Objective: find the strain along the line at right angles to a shortest lattice vector under uniaxial stress at which the mean nearest-neighbour distance of Sc2Te2Se (single layer) reaches 2.7621 Å, within 0.0004 Å. Method: PBEsol calculations in GPAW 26.7.0. The set of permitted settings is -2.4, -1.2, 0, +1.2 and +2.4 %. Runs outside this set are not possible.

The search starts at 0 %, which gives 2.7613 Å. Value so far: too low. Known behaviour: stretching a crystal usually moves its atoms apart. Next setting: +2.4 %, result 2.7636 Å. From a straight line through the two latest results, the target falls at roughly +0.8 %. The closest available setting is +1.2 %. It yields 2.7624 Å. The target of 2.7621 Å is met within tolerance, and the search stops here.